Using MEAM in LAMMPS, we search for the biaxial strain in the (001) plane at which the density of NbC (rock salt) equals 7.42 g/cm³, give or take 0.01 g/cm³. Calculations are available only at -0.8, 0, +0.8 and +1.6 %, so the answer has to be one of these settings.

We begin at +0.8 % and obtain 7.28 g/cm³. At present the result is too low. We know that stretching a crystal usually lowers its density, and this points towards 0 %. That setting gives 7.35 g/cm³. The linear estimate from the last two runs is about −0.80 %. The nearest setting we can use is −0.8 %, giving 7.42 g/cm³. Since this is within the tolerance of the target value, the search is complete after three runs.